## Identifying a crystal with a specified density among crystals of space group R3m

Among 12 crystals of space group R3m, we searched for one with a density of 3.214 g/cm³ to within 0.100 g/cm³. Each candidate was calculated in turn with PET-MAD-S 1.6 as implemented in UPET 0.3.1.

The mean atomic mass of each candidate is already known and is listed below.

```
candidate     mean atomic mass (u)
Sn2Pb2SeS3                     103
AlGa2InAs4                      73
CaZnSeS                         54
Ga7Sb2As4P                      76
Si3Ge4Sn                        62
Cd6Hg2Te6SeS                   122
Hf2Mo2C3N                       75
MgHgS2                          72
Ge5Pb3                         123
Ga2In2SbAs3                     89
Al3Ga4As7                       63
Al4SbAsP2                       46
```

The search is guided by a trend seen in earlier results for crystals of space group R3m. In these, a higher mean atomic mass is mostly accompanied by a higher density.

The first candidate was Sn2Pb2SeS3, with a density of 6.494 g/cm³. The last result exceeded the target. We therefore moved to a lower mean atomic mass and calculated Al3Ga4As7 (63 u), obtaining 4.590 g/cm³. With the result above the target, we turned to Al4SbAsP2, whose mean atomic mass of 46 u is lower. It yielded 3.282 g/cm³. It is therefore the crystal that was looked for. The search required three runs.